We are looking for a crystal among 11 films that contain nitrogen whose ionisation energy is 4.344 eV to within 0.070 eV. The ionisation energy is calculated for one candidate after another, using PBEsol in Quantum ESPRESSO. The following table gives, for each candidate, the mean nearest-neighbour distance found in earlier calculations.

```
candidate        crystal structure    film  mean nearest-neighbour distance (Å)
B4PN3(11-20)                  P3m1   4.0 Å                                 1.54
Ge2N2O(110)                 Cmc2_1   4.9 Å                                 1.76
InAlN2(11-20)                 P3m1   5.0 Å                                 1.90
La2Si3N4O3(100)            P-42_1m   3.9 Å                                 1.80
Sc4AlN5(110)                  I4/m  14.7 Å                                 2.11
Al2PN(11-20)                  P3m1   8.6 Å                                 1.98
GaAlN2(110)                 P4/mmm   6.2 Å                                 2.04
Sc2InN3(100)                  C2/m  20.4 Å                                 2.22
Ga3InN4(010)                    Cm   4.9 Å                                 1.91
Al2B3N5(100)                    C2   9.4 Å                                 1.57
Si3N4(0001)                 P6_3/m   7.3 Å                                 1.68
```

For films that contain nitrogen, earlier results show that the mean nearest-neighbour distance and the ionisation energy mostly move in opposite directions, so that a larger mean nearest-neighbour distance goes with a lower ionisation energy. We used this trend to pick the next candidate.

1. First we calculate Sc2InN3(100), which gives 4.138 eV.
2. That lies below the target, so we move to Sc4AlN5(110), which has a smaller mean nearest-neighbour distance of 2.11 Å. The calculation gives 3.523 eV.
3. The result for Sc4AlN5(110) moved away from the target, against the rule of thumb. So the mean nearest-neighbour distance is not all that counts, and we continue the search. Since we are below the target, we look for a smaller mean nearest-neighbour distance. For InAlN2(11-20) it is 1.90 Å, and the result is 5.205 eV.
4. Drawing a straight line through the last two results, we expect the target near a mean nearest-neighbour distance of 2.01 Å. The closest remaining candidate is Al2PN(11-20) (1.98 Å), which yields 5.050 eV.
5. The result is above the target. Following the rule of thumb, we turn to a larger mean nearest-neighbour distance and try GaAlN2(110) (2.04 Å), which gives 4.349 eV.

This is the crystal we were looking for, so the search ends here after five runs.